This entry records the search for the pressure at which the band gap of K2PtH6 (Fm-3m) reaches 4.36 eV, within 0.02 eV. Each run is an r2SCAN calculation performed in the unnamed plane-wave code. Calculations are available only at the following settings: -2, -1, 0, 1.8, 4.2, 9, 18, 30, 45 and 60 GPa.

The search begins at 1.8 GPa, where the result is 4.27 eV. Being too low, this value calls for a second run, since the direction cannot be inferred from one point. At 0 GPa the result is 4.36 eV. This lies within the tolerance around the target of 4.36 eV, and the search ends after two runs.